Question: which of 11 crystals of space group Cmcm has a maximum atomic spin moment of 2.7 μB, within 0.2 μB? The maximum atomic spin moment is calculated for one candidate at a time, with PBE+U in VASP. Each candidate already has a calculated volume per atom. These are:

\begin{tabular}{lr}
\hline
candidate & volume per atom (Å³) \\
\hline
KNaCrF5 & 15.3 \\
BaNi2Si2O7 & 13.9 \\
ZrCr2O5 & 12.5 \\
SrCaV2O6 & 11.6 \\
EuRuC2 & 15.4 \\
ZrTlNiF7 & 15.1 \\
EuIn4Au & 26.2 \\
EuRh2Sn4 & 22.9 \\
EuIn2IrSn2 & 24.7 \\
Na3Co2O4 & 13.3 \\
RbZrCoF7 & 15.0 \\
\hline
\end{tabular}

Among crystals of space group Cmcm, a larger volume per atom mostly goes with a larger maximum atomic spin moment, according to earlier results. The choice follows this.

For Na3Co2O4, taken first, the maximum atomic spin moment is 1.7 μB.

The result lies below the target. The next candidate therefore has a larger volume per atom: EuRuC2, at 15.4 Å³, which gives 6.7 μB.

The last two results, joined by a straight line, point to a volume per atom of about 13.7 Å³. Taking BaNi2Si2O7, at 13.9 Å³, gives 1.8 μB.

A straight line through the last two results puts the target at a volume per atom of about 14.2 Å³. Nearest among those left is RbZrCoF7 (15.0 Å³), which gives 2.8 μB.

It meets the target of 2.7 μB. This is the crystal sought.